Target band gap of KNaZn2F6 (Fm-3m): scan over pressure

This search looked for the pressure at which KNaZn2F6 (Fm-3m) had a band gap of 3.56 eV, within 0.01 eV. All runs used PBE in CP2K. Only the settings 0, 3, 6, 9 and 12 GPa were accessible to the calculations.

Starting at 3 GPa, the calculation returned 3.50 eV.

Because the value was too low and one run could not tell the direction, the next run was placed at 9 GPa. It gave 3.60 eV.

From the last two runs, a linear estimate placed the target near 6.6 GPa. We used the closest available setting, 6 GPa, and obtained 3.56 eV.

With this result inside the tolerance, the search was complete after three runs.